Target: a band gap of 3.04 eV, within 0.20 eV, among 10 crystals of two elements. Method: G0W0@PBE in VASP, one candidate per run. Before these calculations, the crystal structures had been relaxed with LDA.

As a guide, the mean atomic mass of each candidate, already known, is listed in the following table.

| candidate | mean atomic mass (u) |
|---|---|
| SiO2 (P4_2/mnm) | 20.0 |
| GaN (wurtzite) | 41.9 |
| SiGe (Pmm2) | 50.4 |
| GeC (zinc blende) | 42.3 |
| ZnSe (wurtzite) | 72.2 |
| GeO2 (P4_2/mnm) | 34.9 |
| HfO2 (fluorite) | 70.2 |
| ZrO2 (P4_2/nmc) | 41.1 |
| ZrO2 (P2_1/c) | 41.1 |
| BAs (zinc blende) | 42.9 |

Earlier results for crystals of two elements show that those with a higher mean atomic mass mostly have a smaller band gap. This guides the choice of the next candidate. The first candidate is ZrO2 (P4_2/nmc), with a band gap of 5.55 eV. The result lies above the target, which points to a higher mean atomic mass. The next candidate is SiGe, with 50.4 u, and it gives 0.78 eV. Joining the last two results by a straight line gives a mean atomic mass of roughly 46.0 u for the target. The nearest candidate left is BAs (42.9 u), and it gives 1.76 eV. The result lies below the target, which points to a lower mean atomic mass. The next candidate is GaN, with 41.9 u, and it gives 3.27 eV. The value is too high, so the search turns to a higher mean atomic mass: GeC, at 42.3 u, gives 2.25 eV. The search is concluded at this step. Given the rule that guided it and the values obtained, the mean atomic mass sought lies between 41.9 u and 42.3 u. Among the candidates that have not been tried, there is none in this range. For comparison, the closest result was that of GaN, at 3.27 eV, after five runs in total.